**Screening crystals of space group Cm that contain oxygen to match a target density**

In this example we had 9 crystals of space group Cm that contain oxygen and wanted to find one with a density of 5.128 g/cm³, within 0.060 g/cm³. We calculated the density with vdW-DF-cx in SIESTA 5.4.2, one candidate at a time.

Before starting, we collected the known mean atomic mass of each candidate in a table.

| candidate | mean atomic mass (u) |
|---|---|
| MgZn5O6 | 37 |
| GeSnO2 | 56 |
| Mn3AlAuO8 | 40 |
| Sc2SiGeO7 | 28 |
| SrSn3O4 | 63 |
| Lu2AlGaO6 | 54 |
| BaSn3O4 | 70 |
| Sc2HfGeO7 | 41 |
| CaSn3O4 | 58 |

Among crystals of space group Cm that contain oxygen, a higher mean atomic mass had mostly gone together with a higher density in earlier results. This pattern helped us decide which candidate to try. Our first calculation was for Sc2SiGeO7, which gave 3.808 g/cm³. Since the value was too low, the next candidate needed a higher mean atomic mass. We took Sc2HfGeO7 (41 u), which gave 5.068 g/cm³. That was close enough: Sc2HfGeO7 gave 5.068 g/cm³. We needed two runs to find it.